For AlN (wurtzite) we ask which biaxial strain in the (0001) plane gives a maximum zone-centre phonon frequency without LO shift of 729.65 cm⁻¹ within 1.00 cm⁻¹. The answer comes from a series of MACE-MPA-0 calculations carried out in MACE. The available settings are -1.5, -1, -0.5 and 0 %, and no others can be used for a run.

At 0 %, the starting point, the result is 722.50 cm⁻¹. With the first run at one end of the range giving too low a value, the search can only continue toward the other end. The next step is -1 %, which yields 731.82 cm⁻¹. The target is bracketed by -1 % and 0 %. A run at -0.5 %, between the two, gives 726.99 cm⁻¹. The settings -1 % and -0.5 % are neighbours, and 729.65 cm⁻¹ lies between their results. Since neither is close enough, we report -1 % as the nearest, with 731.82 cm⁻¹. A straight line between the two results would give 729.65 cm⁻¹ at about -0.78 %.

For reference, all of these runs are collected here in the order they were carried out.

<table>
<tr><th>strain (%)</th><th>max. phonon at Γ, no LO shift (cm⁻¹)</th></tr>
<tr><td>0</td><td>722.50</td></tr>
<tr><td>-1</td><td>731.82</td></tr>
<tr><td>-0.5</td><td>726.99</td></tr>
</table>